Which biaxial strain in the (001) plane gives YAlGa2N4 (Pm) the wanted strain normal to the plane

This entry tracks a search over biaxial strain in the (001) plane for YAlGa2N4 (Pm). The target is a strain normal to the plane of -0.63 % within 0.10 %, and each run uses PBEsol in Quantum ESPRESSO. Available settings for the runs: -1.6, -0.8, +0.8 and +1.6 %, and no others.

First run at +1.6 %: -1.37 %.

With the value too low and the fact that a crystal that is stretched in a plane usually gets thinner across it, +0.8 % is the next setting to run. It yields -0.69 %. Close enough to -0.63 %. Done after two runs.